# Looking through crystals that contain niobium for a suitable density of states near the Fermi level

This part looks for a crystal among 10 crystals that contain niobium whose density of states near the Fermi level is 0.37 states/eV per atom, with a tolerance of 0.02 states/eV per atom. Candidates are calculated one after the other with PBE, using GPAW 26.7.0. A separate method, PBEsol, was used to relax the crystal structures before these calculations were made. Before the search starts, the mean atomic mass of each candidate is known. The values are given below.

```
candidate     structure  mean atomic mass (u)
Nb2CoCu          P4/mmm                  77.1
TiNbCN           P4/mmm                  41.7
NbRu               Cmmm                  97.0
NbMoN              P3m1                  67.6
TiNbAl3IrRu4       Amm2                  81.8
TaNbCN             Pmm2                  75.0
TaNb2N3           P-3m1                  68.1
Sr2TiNbO6          I4/m                  41.2
TaNbO4             Cmmm                  56.3
BaNb2PbO6        P4/mmm                  62.6
```

For crystals that contain niobium, previous calculations suggest that a higher mean atomic mass usually goes together with a higher density of states near the Fermi level. The search made use of this trend.

Sr2TiNbO6 is calculated first, with a result of 0.21 states/eV per atom.

The result lies below the target, so TaNbO4 is tried next, as its mean atomic mass is higher (56.3 u). It gives 0.48 states/eV per atom.

This is too high, so the next candidate has a lower mean atomic mass: TiNbCN, with 41.7 u. It gives 0.38 states/eV per atom.

This is within the tolerance of the target, so this crystal is the one that was looked for.